# Screening crystals that contain zinc for a desired band gap

Which of 15 crystals that contain zinc has a band gap of 4.6 eV, within 0.2 eV? The band gap is calculated with PW91 in VASP, one candidate at a time. The structures used were those relaxed previously with PBEsol, a separate method. Known values of the mean atomic mass for the candidates are as follows.

```
candidate	structure	mean atomic mass (u)
ZnBeHg2	P2_1	119
Nb4ZnAl6Ag2Si3	Pmm2	56
Mg2Zn3Te5	Imm2	88
MgZnSn2O6	R3	42
MgZnGe2O6	R3	33
ZnO	wurtzite	41
ZnCd7S8	P3m1	69
ZnHg4S5	I-4m2	103
Zn2InCuS4	I-42m	55
Cs4ZnCl6	Im-3m	74
NaZnSb	P4/nmm	70
Ti2ZnCdO6	R3	37
Mn6ZnSnC2	P4/mmm	54
MgZnSi2O6	R3	24
ZnCdSe2	P3m1	84
```

For crystals that contain zinc, previous results indicate that the band gap is mostly smaller where the mean atomic mass is higher. Candidates are chosen accordingly.

The first candidate is Ti2ZnCdO6, whose band gap comes out as 3.1 eV. As the value is below the target, MgZnSi2O6 is tried next, having a lower mean atomic mass (24 u). It yields 4.7 eV. The target is met by MgZnSi2O6, with a value of 4.7 eV.